### Searching among crystals that contain sodium for a given band gap

We are given 11 crystals that contain sodium and wish to find one whose band gap lies within 0.100 eV of 3.576 eV. The band gap is computed for a single candidate at a time, with r2SCAN in the unnamed plane-wave code.

For each candidate the mean nearest-neighbour distance has been calculated before, and the values are listed in the table.

```json
[
  {"candidate": "NaCo4Sb12", "structure": "Im-3", "mean nearest-neighbour distance (Å)": 2.5941},
  {"candidate": "BaNaLaTeO6", "structure": "F-43m", "mean nearest-neighbour distance (Å)": 2.1340},
  {"candidate": "Ba2NaTa3O10", "structure": "P4/mmm", "mean nearest-neighbour distance (Å)": 2.1008},
  {"candidate": "Na3Y3Se2S4", "structure": "P-1", "mean nearest-neighbour distance (Å)": 2.7995},
  {"candidate": "NaLaZr2O6", "structure": "Amm2", "mean nearest-neighbour distance (Å)": 2.1339},
  {"candidate": "NaLiSe2", "structure": "P3m1", "mean nearest-neighbour distance (Å)": 2.6583},
  {"candidate": "NaLiTa2O6", "structure": "R32", "mean nearest-neighbour distance (Å)": 2.0188},
  {"candidate": "Na2Au2TeSe", "structure": "P4mm", "mean nearest-neighbour distance (Å)": 2.9293},
  {"candidate": "NaBiO2", "structure": "C2/c", "mean nearest-neighbour distance (Å)": 2.1714},
  {"candidate": "NaAu4Sb2", "structure": "R-3m", "mean nearest-neighbour distance (Å)": 2.8248},
  {"candidate": "NaMgBi", "structure": "P4/nmm", "mean nearest-neighbour distance (Å)": 3.0575}
]
```

For crystals that contain sodium, earlier results indicate that the band gap is mostly smaller where the mean nearest-neighbour distance is larger. We let this steer the search.

Take NaMgBi first. Its calculated band gap is 0.739 eV. Since the value is too low, we choose NaBiO2, with a smaller mean nearest-neighbour distance of 2.1714 Å, and obtain 1.536 eV. The target has not been reached, and so the next choice is NaLiTa2O6, with a smaller mean nearest-neighbour distance (2.0188 Å). This gives 3.522 eV. That matches the target of 3.576 eV, so this crystal is the one sought.